Calculations with r2SCAN in the unnamed code are used to find the pressure at which Ca (fcc) attains a Fermi velocity of 4.240 ×10⁵ m/s, to within 0.030 ×10⁵ m/s. Calculations are available only at the settings 0, 0.5, 1 and 2 GPa.

The first run, at 0 GPa, gives 4.496 ×10⁵ m/s. The value from the first run, made at the end of the available range, is too high. The search accordingly moves to the settings that remain on one side, beginning with 0.5 GPa, which gives 4.364 ×10⁵ m/s.

The last two runs, joined by a straight line, point to roughly 0.97 GPa. At 1 GPa, the closest setting that can be used, the result is 4.232 ×10⁵ m/s. This value lies within the tolerance of the target, so the search stops here.

The runs are summarized below in the sequence in which they were made.

```
pressure (GPa)  mean Fermi velocity (×10⁵ m/s)
0                                        4.496
0.5                                      4.364
1                                        4.232
```